Going through crystals that contain chlorine to hit a chosen mean nearest-neighbour distance

Goal: find, among 14 crystals that contain chlorine, a crystal with a mean nearest-neighbour distance of 2.548 Å, within 0.020 Å. We run PBE+D3(BJ) in VASP 6.6.1 on one candidate at a time. We start from the mean atomic mass of each candidate, which is already known:

```json
[
  {"candidate": "NbSbI4Cl4", "structure": "Pmmm", "mean atomic mass (u)": 86},
  {"candidate": "BiSbSe2Cl2", "structure": "P2_1/m", "mean atomic mass (u)": 93},
  {"candidate": "Cu2SnP2Cl2", "structure": "Fmm2", "mean atomic mass (u)": 54},
  {"candidate": "Ru2Br3Cl3", "structure": "Pm", "mean atomic mass (u)": 69},
  {"candidate": "ZrSnN2Cl2", "structure": "Pmm2", "mean atomic mass (u)": 51},
  {"candidate": "AuCl", "structure": "I4_1/amd", "mean atomic mass (u)": 116},
  {"candidate": "Zr2Br7Cl", "structure": "P1", "mean atomic mass (u)": 78},
  {"candidate": "Sc2Te2ICl", "structure": "P3m1", "mean atomic mass (u)": 85},
  {"candidate": "Lu2Bi2AsCl", "structure": "P3m1", "mean atomic mass (u)": 146},
  {"candidate": "Ti2I3Cl3", "structure": "Amm2", "mean atomic mass (u)": 73},
  {"candidate": "ZrHfCl6", "structure": "P-31m", "mean atomic mass (u)": 60},
  {"candidate": "ZnCu2Cl6", "structure": "C2/m", "mean atomic mass (u)": 45},
  {"candidate": "ScCuAsCl", "structure": "R3m", "mean atomic mass (u)": 55},
  {"candidate": "AlAuCl4", "structure": "C2/m", "mean atomic mass (u)": 61}
]
```

Earlier results for crystals that contain chlorine show that those with a higher mean atomic mass mostly have a larger mean nearest-neighbour distance. We can use that to guide the choice.

Starting with Cu2SnP2Cl2, the result is 2.334 Å. Too low. Next is Sc2Te2ICl, whose mean atomic mass is higher at 85 u, and it gives 2.802 Å. From a straight line through the last two results, the target sits at about 68 u in mean atomic mass. Nearest of the remaining candidates is Ru2Br3Cl3 (69 u), which gives 2.410 Å. A linear estimate from the last two runs points to a mean atomic mass of around 75 u. So next is Ti2I3Cl3, at 73 u, and the result is 2.547 Å. This crystal fits, and the search ends after four runs.